Which of the 9 crystals that contain zinc has a minimum direct gap of 0.96 eV, to within 0.10 eV? The minimum direct gap is calculated for one candidate at a time with PBE in GPAW. Each candidate's volume per atom has already been calculated. The values are summarised in the table below.

| candidate | structure | volume per atom (Å³) |
|---|---|---|
| Zn4Te3Se | P-4m2 | 27.834 |
| Zn5PbS6 | P3m1 | 22.136 |
| MgZnSe2 | Pmc2_1 | 25.245 |
| Mg3ZnO4 | Pm-3m | 9.759 |
| MgZnO2 | Pmmn | 9.877 |
| ZnGeAsP | I2_12_12_1 | 21.956 |
| ZnSnAsP | Cc | 24.646 |
| LiZnF3 | Pnma | 10.775 |
| MgZn2HgTe4 | P-4m2 | 32.324 |

In earlier results for crystals that contain zinc, crystals whose volume per atom is larger mostly have a minimum direct gap that is smaller. This trend steers the search. The calculation for MgZn2HgTe4, the first candidate, yields a minimum direct gap of 0.71 eV. The last result is short of the target, so the search moves to Zn4Te3Se, which has a smaller volume per atom (27.834 Å³). It returns 0.99 eV. This crystal meets the target of 0.96 eV, which concludes the search after two runs.